Which of 11 crystals of space group P4/mmm has a longitudinal speed of sound of 6.1 km/s, within 0.1 km/s? We answer this by calculating candidates one by one with PET-OMat-S in UPET.

Earlier calculations provide the volume per atom of each candidate, and we list these values here.

```json
[
  {"candidate": "TiRu2W", "volume per atom (Å³)": 14.78},
  {"candidate": "ScHfCo2", "volume per atom (Å³)": 15.53},
  {"candidate": "SrLi4Se2I2", "volume per atom (Å³)": 28.70},
  {"candidate": "MnFe2Co", "volume per atom (Å³)": 11.30},
  {"candidate": "K2LiFeH6", "volume per atom (Å³)": 11.93},
  {"candidate": "Mn2ZnAg", "volume per atom (Å³)": 15.12},
  {"candidate": "ScVPb2O6", "volume per atom (Å³)": 13.01},
  {"candidate": "SrLaFe2O5", "volume per atom (Å³)": 13.64},
  {"candidate": "NbWC2", "volume per atom (Å³)": 10.93},
  {"candidate": "MgTiPt2", "volume per atom (Å³)": 15.85},
  {"candidate": "GeSnS2", "volume per atom (Å³)": 22.67}
]
```

In earlier results for crystals of space group P4/mmm, the volume per atom and the longitudinal speed of sound mostly move in opposite directions, those with a larger volume per atom having a lower longitudinal speed of sound. We follow this trend in choosing.

The search opens with SrLi4Se2I2, whose longitudinal speed of sound is 3.3 km/s. That falls short, so a crystal with a smaller volume per atom is next. For TiRu2W, with a volume per atom of 14.78 Å³, we find 5.7 km/s. Following a straight line through the previous two results leads to a volume per atom of about 12.46 Å³, so the next candidate is K2LiFeH6, at 11.93 Å³. It gives 5.7 km/s. The value lies below the target, so the next candidate should have a smaller volume per atom. We choose NbWC2 (10.93 Å³) and obtain 6.8 km/s. Since the result is too high, we move to MnFe2Co, whose volume per atom of 11.30 Å³ is larger. Its result is 6.1 km/s. This is the crystal that was sought, so the search ends here.